Among 12 crystals of space group P3m1, which one reaches a density of 8.12 g/cm³ within 0.20 g/cm³? The density is calculated for a single candidate at a time, using r2SCAN+rVV10 in VASP. The mean atomic mass of each candidate is already known and is listed below.

```json
[
  {"candidate": "ScGaGe2Te5", "mean atomic mass (u)": 100},
  {"candidate": "SiSeS", "mean atomic mass (u)": 46},
  {"candidate": "ScGeBi3Se7", "mean atomic mass (u)": 108},
  {"candidate": "W4Te7Se", "mean atomic mass (u)": 142},
  {"candidate": "CoNiRuSi6", "mean atomic mass (u)": 43},
  {"candidate": "TiSiC2", "mean atomic mass (u)": 25},
  {"candidate": "AlIn2Sb2As", "mean atomic mass (u)": 96},
  {"candidate": "W4Se7S", "mean atomic mass (u)": 110},
  {"candidate": "HfWSe4", "mean atomic mass (u)": 113},
  {"candidate": "GaIn7WSe7", "mean atomic mass (u)": 101},
  {"candidate": "W2TeSe3", "mean atomic mass (u)": 122},
  {"candidate": "PtMoTe2S2", "mean atomic mass (u)": 102}
]
```

For crystals of space group P3m1, earlier results suggest that the density is mostly higher where the mean atomic mass is higher. We let this guide the search.

We start with TiSiC2, which gives 3.57 g/cm³. To bring the result up, we choose PtMoTe2S2, whose mean atomic mass is higher at 102 u. The calculation gives 7.82 g/cm³. Drawing a straight line through the last two points, we expect the target at a mean atomic mass of roughly 107 u. ScGeBi3Se7, with 108 u, is nearest among those left. Its result is 6.67 g/cm³. The rule of thumb fails for ScGeBi3Se7, whose result lies further from the target. So the mean atomic mass is not all that counts. We continue. To bring the result up, we choose W2TeSe3, whose mean atomic mass is higher at 122 u. The calculation gives 9.24 g/cm³. A linear estimate from the last two results places the target near a mean atomic mass of 116 u. The closest remaining candidate is HfWSe4, at 113 u, which gives 8.12 g/cm³. With this result inside the tolerance, the search has found its crystal after five runs.